This problem asks for the biaxial strain in the (001) plane that brings the density of SiGeN2O (Cc) to 3.63 g/cm³, within 0.02 g/cm³. Each run is a PET-OMAD-S calculation in UPET. Only the settings -3, -1.5, 0, +1.5 and +3 % are available for the runs.

The initial calculation at 0 % yields 3.73 g/cm³.
With the value too high, the choice of the next setting follows from physics: stretching a crystal usually lowers its density. The run at +1.5 % gives 3.64 g/cm³.
This is within the tolerance, and the search ends here.